Using PET-MAD-S 1.6 in UPET, I calculate the maximum zone-centre phonon frequency without LO shift of 13 crystals that contain indium one at a time until one reaches 1134.29 cm⁻¹ within 40.00 cm⁻¹. From earlier calculations I already have the mean nearest-neighbour distance for every candidate:

```
candidate     structure  mean nearest-neighbour distance (Å)
ScInN2           P4/nmm                               2.2374
AlIn5As2P4           Cm                               2.5088
InCuTe2           I-42d                               2.6443
Mg3In3Si2            Pm                               2.7394
Al2In4PN5          P3m1                               2.0805
ScIn2BN4           P3m1                               1.9244
GaIn3Sb4             Cm                               2.7444
LuInCu2         Heusler                               2.8106
Ga2InB3As2P4         P1                               2.1136
Al4InBN6           P3m1                               1.8280
In2AuCl3          P-3m1                               2.9807
GaInTe2            I222                               2.8852
Al2Ga5InAs8          Cm                               2.4639
```

For crystals that contain indium, earlier results link a larger mean nearest-neighbour distance to a lower value of maximum zone-centre phonon frequency without LO shift in most cases. I pick candidates with this in mind.

1. First I calculate ScInN2 and get 594.35 cm⁻¹.
2. The result is below the target. Next is Al4InBN6, with a smaller mean nearest-neighbour distance of 1.8280 Å, which gives 1149.56 cm⁻¹.

This is the crystal I was looking for, so the search ends here.